### Biaxial strain in the (010) plane required for a given density of In4AsP3 (Cm)

Target: a density of 4.928 g/cm³ for In4AsP3 (Cm), within 0.006 g/cm³. Variable: biaxial strain in the (010) plane. Method: PBEsol in VASP. The available settings are restricted to -1, -0.5, 0, +0.5 and +1 %.

Starting point: 0 %, with a result of 4.992 g/cm³.

So far the result is too high. It is known that stretching a crystal usually lowers its density. The next setting is therefore +0.5 %, and it yields 4.960 g/cm³.

The last two runs define a straight line that meets the target at about +1.00 %. At +1 %, the nearest setting available, the result is 4.927 g/cm³.

That lies within the tolerance, so no further run is needed. Total: three runs.